# Tuning the strain normal to the plane of Si14GeSn (P-42m) by biaxial strain in the (001) plane

The target is a strain normal to the plane of 1.2 % for Si14GeSn (P-42m), with a tolerance of 0.1 %. The setting varied is the biaxial strain in the (001) plane. Each run uses PBE in VASP. Runs were possible only at the settings -1.6, -0.8, +0.8 and +1.6 %.

Run one is at +0.8 %, with a result of -0.6 %.

The result so far is too low. It is known that a crystal that is stretched in a plane usually gets thinner across it. The next run therefore uses -0.8 %. It gives 0.6 %.

The last two runs suggest, on a straight line, a setting of about -1.60 %. The closest available choice is -1.6 %, which gives 1.2 %.

The result falls within the tolerance. In total, the search took three runs.